**Finding among crystals of three elements a crystal with a given volume per atom**

The target is a volume per atom of 21.3 Å³, within 0.6 Å³, and the candidates are 11 crystals of three elements. Calculations with LDA in CP2K are run for one candidate after another. The candidates are listed below together with their mean atomic mass, which does not need to be calculated.

| candidate | structure | mean atomic mass (u) |
|---|---|---|
| TiSiGe | C2/m | 49.5 |
| MoTeSe | C2/m | 100.8 |
| Mg2TeS | Pmn2_1 | 52.1 |
| CdZnS2 | P3m1 | 60.5 |
| Zn3CdS4 | P3m1 | 54.6 |
| Mg5Zn2Se7 | Immm | 57.5 |
| ZrTi3O8 | Cm | 30.2 |
| Al3BiO6 | C2 | 38.6 |
| MgTiO3 | Imma | 24.0 |
| KAgO | I4/mmm | 54.3 |
| Ge2Sb2Te5 | R3m | 114.1 |

For crystals of three elements, earlier results indicate that the volume per atom is mostly larger where the mean atomic mass is higher. The search uses this to decide which candidate to try.

The first candidate is Al3BiO6, with a calculated volume per atom of 13.3 Å³. The last result falls short of the target, so Mg5Zn2Se7 is calculated next, with a higher mean atomic mass of 57.5 u. It gives 19.5 Å³. From the last two points, a straight line predicts a mean atomic mass of roughly 63.0 u. The nearest remaining crystal is CdZnS2, with 60.5 u. It yields 21.4 Å³. The search is complete after three runs, because this crystal matches the target within the tolerance.